We're searching for the biaxial strain in the (100) plane that gives HfSnTeSe3 (Cm) a density of states near the Fermi level of 0.284 states/eV per atom, plus or minus 0.007 states/eV per atom, by running PBE+D3(BJ) in VASP 6.6.1 at several settings. We can only run the calculation at a fixed set of settings, namely 0, +1, +2 and +3 %.

Our first setting is +3 %, and it gives 0.422 states/eV per atom.

So the opening run was at the edge of the range, and it gave too high a value. There is no room to go further out, which means every remaining candidate is on one side. We take +2 % next and get 0.376 states/eV per atom.

A straight line through the last two results hits the target at roughly 0.0 %. The nearest setting to that is 0 %, which gives 0.283 states/eV per atom.

This is close enough to the target of 0.284 states/eV per atom, and we can stop.

The runs from the steps above are collected in the table below, in order.

```
strain (%)  DOS within 0.2 eV of the Fermi level (states/eV per atom)
3                                                               0.422
2                                                               0.376
0                                                               0.283
```